## Finding the strain along [1-100] under uniaxial stress that gives RbVBr3 (P6_3/mmc) the wanted volume per atom

The aim here is to find the strain along [1-100] under uniaxial stress at which RbVBr3 (P6_3/mmc) has a volume per atom of 30.91 Å³, within 0.03 Å³. The calculations use r2SCAN in VASP 6.6.1. The available runs cover -1.5, -0.75, 0, +0.75 and +1.5 %, and nothing in between or beyond.

A first calculation at 0 % comes out at 31.04 Å³. So far the result is too high. We know that stretching a crystal usually gives it more volume, so the search moves to -1.5 %. That run gives 30.79 Å³.

A straight line through the last two runs reaches the target at about -0.78 %. The nearest available setting is -0.75 %, which gives 30.91 Å³. It is within the tolerance, so the search is done after three runs.